At which biaxial strain in the (110) plane does the in-plane stress of Na (bcc) reach -0.10 GPa, within 0.01 GPa? We answer this with PBEsol calculations in VASP 6.6.1. Runs can be performed at -1, -0.5, +0.5 and +1 %, but not at any intermediate setting.

A first run at -1 % gives -0.12 GPa. The result so far is too low. Since more stretching needs more tensile stress, we move to -0.5 %, which gives -0.06 GPa. Between the neighbouring settings -1 % and -0.5 % the result passes through -0.10 GPa, yet neither run falls within the tolerance. Of the two, -1 % is closer, giving -0.12 GPa. Interpolating linearly, we expect the target at roughly -0.83 %.